## Search over biaxial strain in the (0001) plane for a target density of ZnS (P6_3mc)

At which biaxial strain in the (0001) plane does the density of ZnS (P6_3mc) come to 4.107 g/cm³, within 0.006 g/cm³? I used Stillinger-Weber calculations in LAMMPS to find out. My runs can be set up at -1.6, -0.8, 0, +0.8 and +1.6 % and nowhere else.

The first run, at +0.8 %, gives 4.067 g/cm³.

The current value is too low. From physics, stretching a crystal usually lowers its density. The next setting is therefore -0.8 %, and there the value is 4.124 g/cm³.

Drawing a straight line through the last two points puts the target at about -0.32 %. At 0 %, the closest available setting, the result is 4.096 g/cm³.

The target of 4.107 g/cm³ lies between the results for -0.8 % and 0 %, two neighbouring settings, but neither result is within the tolerance. The closer of the two is 0 %, with 4.096 g/cm³. A straight line between the two results reaches 4.107 g/cm³ at about -0.31 %.